I wanted to find the biaxial strain in the (0001) plane at which the mean nearest-neighbour distance of Ti (hcp) reaches 2.8532 Å, within 0.0009 Å, using AM05 calculations in VASP 6.6.1. Calculations can be carried out at -1.6, -0.8, 0, +0.8 and +1.6 % and at no other setting.

The first run, at +1.6 %, gave 2.8342 Å.

I started at the end of the available range and got a value that was too low. That leaves only the settings on one side, and I continued with +0.8 %, which gave 2.8379 Å.

From a straight line through the last two runs I expected the target near -2.51 %. The run at -1.6 %, the nearest setting, gave 2.8528 Å.

The result lies within the tolerance of the target, so no further runs are needed.